The question addressed here is at which biaxial strain in the (100) plane the mean nearest-neighbour distance of Ti2NbVO8 (Pmmm) reaches 1.965 Å, within 0.002 Å. It is answered by SevenNet-0 calculations in SevenNet. The available runs are restricted to -2, -1, 0, +1 and +2 %, and no intermediate settings can be computed.

The initial run is made at -1 % and yields 1.975 Å.

The current value is too high. It is known that stretching a crystal usually moves its atoms apart. The search therefore moves to -2 %, which yields 1.964 Å.

This value meets the target of 1.965 Å within the tolerance, and no further run is needed.